# Finding the right thickness of a film with (100) faces for the surface energy of GaAlN2 (Pca2_1)

For GaAlN2 (Pca2_1), we want a surface energy of 2.045 J/m² (within 0.002 J/m²) and ask which thickness of a film with (100) faces gives it. Calculations with PBEsol in Quantum ESPRESSO were used to find out. The runs were limited to 5.4, 8.2, 10.9 and 13.6 Å, so no other settings were available to us.

The first run, at 8.2 Å, gives 2.022 J/m². The value is below the target, but from a single run we do not know in which direction to move. A second run at 13.6 Å gives 2.048 J/m². With the target between the values at 8.2 Å and 13.6 Å, the obvious next step is 10.9 Å, which lies in between: 2.044 J/m². That is within the tolerance, so the search stops here.